The aim is the share of Te replaced by Se at which SnTe2 (single layer) has a mean nearest-neighbour distance of 2.9042 Å, within 0.0300 Å. Runs with PBE in VASP are used to find it. The available settings are limited to 0, 33.3, 50, 83.3 and 100 %.

A first calculation at 100 % yields 2.7456 Å. With the extreme setting, the first result was too low. The search therefore continued on the one remaining side with 83.3 %, which gave 2.7647 Å. The last step went the right way but not far enough, so the next run is at 33.3 %. It gives 2.8488 Å. A linear estimate from the last two results puts the target near 0 %. The closest setting is 0 %, which gives 2.9789 Å. No available setting meets the target of 2.9042 Å. The results for the neighbouring settings 0 % and 33.3 % bracket it, but both lie outside the tolerance. 33.3 % comes closest, at 2.8488 Å. A straight line between the two results crosses the target near 19 %.